At which pressure does the lattice parameter a of Al6Sb2P3N (P3m1) come to 3.874 Å, within 0.006 Å? To answer this, PBE calculations are run in VASP at several settings. The set of settings for which runs can be carried out is fixed to 0, 1.5, 3, 4.5 and 6 GPa.

The search starts at 0 GPa, where the result is 3.933 Å. The next setting follows from the fact that pressure usually shortens the lattice parameters. Since the value so far is too high, the run is made at 3 GPa, and the result is 3.871 Å. That is close enough to the target of 3.874 Å, and the search stops after two runs.